This part of the data set asks which of 10 films that contain cadmium has a work function of 4.996 eV, within 0.050 eV. The work function is calculated for one candidate at a time with PBE in Quantum ESPRESSO 7.5. The following table collects the mean nearest-neighbour distance of the candidates, as found in earlier calculations.

```
candidate	crystal structure	film	mean nearest-neighbour distance (Å)
ZnCd(11-20)	WC type	10.2 Å	2.7885
CaZnCd(010)	Ima2	8.0 Å	2.8609
CdAg2(001)	Immm	18.0 Å	2.9243
CdNiSe2(11-20)	R3m	4.1 Å	2.3507
ScCd3(0001)	P6_3/mmc	9.8 Å	3.0534
CdO(110)	rock salt	6.8 Å	2.2707
Zr2Cd3Ir3(111)	–	9 Å, Cd at the surface	2.6874
Cd2CuAuPb2(110)	F222	4.8 Å	2.7184
Cd2Pb3(0001)	–	15 Å, Cd at the surface	3.4559
CdPtPb(100)	P4/nmm	9.5 Å	2.7693
```

Among films that contain cadmium, earlier results suggest that the work function mostly falls as the mean nearest-neighbour distance rises. The search uses this to choose the next candidate.

For the first candidate, Cd2CuAuPb2(110), the calculation gives 4.141 eV. To bring the result up, the search picks a crystal with a smaller mean nearest-neighbour distance: CdO(110) (2.2707 Å). It gives 5.010 eV. With this result the search is complete. It took two runs in total.